# Matching a wanted maximum atomic spin moment within crystals that contain vanadium

The task is to find a maximum atomic spin moment of 1.96 μB, within 0.10 μB, among 11 crystals that contain vanadium. Candidates are calculated one at a time using PBE+U in VASP.

Below is the volume per atom of each candidate, as obtained in earlier calculations.

```json
[
  {"candidate": "LiVMo2O8 (C2/c)", "volume per atom (Å³)": 11.2},
  {"candidate": "VAgF5 (Pnma)", "volume per atom (Å³)": 16.2},
  {"candidate": "KVAlO4 (Cm)", "volume per atom (Å³)": 16.8},
  {"candidate": "NaV2PbF9 (C2/c)", "volume per atom (Å³)": 14.1},
  {"candidate": "V2CoO6 (P-1)", "volume per atom (Å³)": 11.6},
  {"candidate": "Rb2VF7 (Pmmn)", "volume per atom (Å³)": 18.4},
  {"candidate": "SrV2Sb2O7 (R32)", "volume per atom (Å³)": 18.4},
  {"candidate": "MgVB2O6 (P-1)", "volume per atom (Å³)": 9.3},
  {"candidate": "Li2V2MnO7 (Cmcm)", "volume per atom (Å³)": 10.2},
  {"candidate": "BaNb5VO16 (Amm2)", "volume per atom (Å³)": 13.5},
  {"candidate": "V4CdO8 (C2/m)", "volume per atom (Å³)": 13.2}
]
```

Earlier results for crystals that contain vanadium show that those with a larger volume per atom mostly have a smaller maximum atomic spin moment. This guides the choice of candidates.

Starting with SrV2Sb2O7, we obtain 1.83 μB.

The value is short of the target, so we pick VAgF5, whose volume per atom is smaller at 16.2 Å³. The calculation gives 0.99 μB.

Contrary to the rule of thumb, the result for VAgF5 is further from the target. So the volume per atom does not fully determine the outcome. The search goes on. To raise the value, the next candidate has a smaller volume per atom. This is NaV2PbF9 at 14.1 Å³, giving 1.90 μB.

This is within the tolerance, so this crystal is the one sought.